Among 12 crystals that contain carbon, the one with a density of 5.3 g/cm³, within 0.3 g/cm³, is sought. The density is calculated with PBEsol in Quantum ESPRESSO for one candidate at a time. The candidates are listed below together with their mean atomic mass, which is known beforehand.

```
candidate  structure  mean atomic mass (u)
Zr6CO           P312                    72
TaVCN            R3m                    64
SiSnC2          Pmm2                    43
Ti4Ga2CN       P-3m1                    45
TaNb4CN4        P3m1                    62
Si4SnC5         P3m1                    29
Mo2BC          I-4m2                    54
Hf5CN4          R-3m                    96
BC2O            Pmm2                    13
TaNb2CN2       P-3m1                    68
Pb9C             I-4                   188
V2W2CN3         Pmm2                    65
```

Earlier results for crystals that contain carbon show that those with a higher mean atomic mass mostly have a higher density. This is used to guide the choice of candidates.

As the first candidate, Hf5CN4 is calculated, and its density comes out as 13.8 g/cm³. A lower mean atomic mass is sought in the next candidate because the last result lies above the target. This leads to BC2O, with 13 u, which gives 2.2 g/cm³. Drawing a straight line through the last two points, the target should sit near a mean atomic mass of 35 u. Si4SnC5 is nearest among those left, with 29 u, and comes out at 4.2 g/cm³. A linear estimate from the last two results places the target near a mean atomic mass of 38 u. The closest remaining candidate is SiSnC2, at 43 u, which yields 4.9 g/cm³. From the last two results, a linear estimate points to a mean atomic mass of roughly 51 u. Among those left, Mo2BC is closest with 54 u. It returns 9.0 g/cm³. Drawing a straight line through the last two points, the target should sit near a mean atomic mass of 44 u. Ti4Ga2CN is nearest among those left, with 45 u, and comes out at 5.7 g/cm³. The search was concluded without a match after six runs. Based on the results obtained and the rule used to guide the search, the sought crystal is expected to have a mean atomic mass between 43 u and 45 u, but none of the untried candidates falls within this range. The closest result was obtained for SiSnC2, with 4.9 g/cm³.